# Tuning the volume per atom of Al7Ni5Pt2 (P2/m) by share of Ni replaced by Co

Calculations with PBEsol in VASP 6.6.1 are used to determine the share of Ni replaced by Co at which Al7Ni5Pt2 (P2/m) has a volume per atom of 12.30 Å³, within 0.02 Å³. Runs can be carried out at 0, 20, 60, 80 and 100 %, and at no other settings.

The search begins at 20 %, where the result is 12.43 Å³. Because the value exceeds the target and one run gives no direction, the next calculation is made at 60 %, with the result 12.31 Å³. With this value inside the tolerance, no further runs are needed.